### Tuning the lattice parameter a of BaF2 (fluorite) by pressure

To find the pressure that gives BaF2 (fluorite) a lattice parameter a of 5.9587 Å (within 0.0100 Å), we ran a series of PET-OMAD-S calculations in UPET. Keep in mind that the calculations are available at 0, 2.5, 5, 7.5 and 10 GPa and at no other settings.

Starting at 0 GPa, we obtain 6.1571 Å. At this point the result is too high. It is known that pressure usually shortens the lattice parameters. Following that, the next run uses 2.5 GPa, and the value there is 6.0805 Å. From a linear estimate through the last two points, the target should be reached at roughly 6.5 GPa. Running at the nearest setting, 7.5 GPa, gives 5.9576 Å. That result is close enough to the target, and the search ends.